For K2SiPbTe4 (C2/m), we look for the biaxial strain in the (001) plane at which the strain normal to the plane equals -0.434 % to within 0.100 %. Each run uses PBE in the unnamed code. We can run the calculation at -1.5, -0.75, +0.75 and +1.5 %, but not at any other setting.

A first run at -1.5 % yields 0.985 %. The current result is too high, and a crystal that is stretched in a plane usually gets thinner across it. The search accordingly continues with -0.75 % and obtains 0.486 %.

Drawing a straight line through the last two points gives about +0.63 %. The nearest setting we can use, +0.75 %, yields -0.502 %. The result is close enough to -0.434 %, and no further runs are needed.